### The formation energy across crystals of three elements: a search for one value

The task: find, among 8 crystals of three elements, a crystal whose formation energy is -1.400 eV/atom, within 0.060 eV/atom. Each candidate gets its own MACE-MPA-0 calculation in MACE. Previous calculations supply the mean nearest-neighbour distance for all candidates, which the table shows.

| candidate | structure | mean nearest-neighbour distance (Å) |
|---|---|---|
| Nb6CN2 | P-3m1 | 2.181 |
| Si3GeO8 | C2/m | 1.789 |
| Th2Au3Pt | P-6m2 | 2.915 |
| TiNbN2 | P-3m1 | 2.162 |
| Y5GaN6 | P-6m2 | 2.268 |
| MgZn2O3 | C2/m | 2.142 |
| CaTa2Pb2 | P4/nmm | 2.970 |
| Li6PtPb2 | P-62m | 2.745 |

The choice follows a trend seen in earlier results for crystals of three elements. Those with a larger mean nearest-neighbour distance mostly have a higher formation energy.

Our first choice, CaTa2Pb2, yields 0.623 eV/atom. Too high. A smaller mean nearest-neighbour distance should help, so we try MgZn2O3 (2.142 Å) and get -1.905 eV/atom. Joining the last two results with a straight line, we expect the target near a mean nearest-neighbour distance of 2.307 Å. The nearest candidate left is Y5GaN6, with 2.268 Å. It yields -1.364 eV/atom. The result lies within the tolerance of the target, which makes this the crystal we seek.